Calculations with SevenNet-l3i5 in SevenNet 0.13.0 were run on 12 crystals that contain oxygen, one at a time, to find one whose elastic constant C11 reached 315.3 GPa within 10.0 GPa. Values of formation energy from earlier calculations, one per candidate:

\begin{tabular}{lr}
\hline
candidate & formation energy (eV/atom) \\
\hline
ScAlO3 (R3c) & -3.23 \\
Ba3MgP2O (P4/mmm) & -1.26 \\
Hf2Sn3O10 (R-3m) & -2.21 \\
ZrSnPb2O6 (P4/mmm) & -1.88 \\
KBiO2 (R-3m) & -1.31 \\
La2ScO2 (I4/mmm) & -2.09 \\
InAgO2 (R-3m) & -1.06 \\
HfO2 (P4\_2/nmc) & -3.50 \\
MgZn3GeO6 (R3m) & -1.55 \\
Cs3Ta2NbO9 (P-3m1) & -2.31 \\
HfSi2SnO8 (I-4m2) & -2.62 \\
MgCd4O5 (P6\_3mc) & -1.30 \\
\hline
\end{tabular}

Previous results for crystals that contain oxygen had shown that the elastic constant C11 was mostly lower where the formation energy was higher. This was used to pick candidates.

A first calculation on HfO2 gave an elastic constant C11 of 355.0 GPa. Since the value was too high, the next candidate needed a higher formation energy. ScAlO3, at -3.23 eV/atom, was run and gave 356.6 GPa. The run on ScAlO3 did not follow the rule of thumb and took the result away from the target. Other factors besides the formation energy were at work. The search went on. To bring the value down toward the target, a higher formation energy was tried: HfSi2SnO8, at -2.62 eV/atom, which gave 367.2 GPa. Against the rule of thumb, the value for HfSi2SnO8 moved further from the target. So the formation energy was not the only factor, and the search continued. Result too high. Moved to a higher formation energy with Cs3Ta2NbO9 (-2.31 eV/atom): 315.1 GPa. The value fell within the tolerance, so the search ended with this crystal.